# Finding a given maximum zone-centre phonon frequency without LO shift within crystals of space group P6/mmm

Among 13 crystals of space group P6/mmm, one with a maximum zone-centre phonon frequency without LO shift of 400.15 cm⁻¹, within 20.00 cm⁻¹, is sought. Each candidate gets a separate PET-OMat-S calculation in UPET.

The bulk modulus of every candidate is known from earlier calculations:

```
candidate    bulk modulus (GPa)
TbYGa4                       69
CaZrNi10                    154
ScNi3B2                     205
YPd4B                       137
Ce2Pt3Ru3B4                 206
WB2                         266
ThCo2                       102
LaOs3Pb2                    139
CaTiCo10                    139
YMn2Al3                      99
Ni6MoSi6                    194
LaNi3Sn2                    102
ZrFe6Si6                    183
```

Among crystals of space group P6/mmm, earlier results link a higher bulk modulus to a higher maximum zone-centre phonon frequency without LO shift in most cases. The search uses this.

The search starts with ZrFe6Si6, which gives 472.61 cm⁻¹. The value exceeds the target, which points to a lower bulk modulus. LaOs3Pb2, with 139 GPa, gives 188.44 cm⁻¹. A linear estimate gives a bulk modulus of about 172 GPa for the target. Among those left, CaZrNi10 with 154 GPa is closest, and its value is 367.31 cm⁻¹. After three runs, the search stops without a result. The results and the search rule place the wanted bulk modulus between 154 GPa and 183 GPa. None of the untried candidates lies in this interval. The nearest value came from CaZrNi10: 367.31 cm⁻¹.